Solution: the biaxial strain in the (0001) plane needed for a given strain normal to the plane of SnPbAs2 (R3m)

Problem: find the biaxial strain in the (0001) plane for which the strain normal to the plane of SnPbAs2 (R3m) is 0.4 %, within 0.1 %. Method: calculations with PBE+D3(BJ), carried out in Quantum ESPRESSO. The available settings are -1.6, -0.8, +0.8 and +1.6 %, and no other values can be run.

A first run is made at -1.6 %, and it gives 0.9 %.

It is known that a crystal that is stretched in a plane usually gets thinner across it. Since the value so far is too high, this points the search toward +0.8 %, and that setting gives -0.6 %.

A linear estimate based on the last two runs gives about -0.80 %. Running at the nearest setting, -0.8 %, yields 0.4 %.

This meets the target of 0.4 % within the tolerance, and the search ends.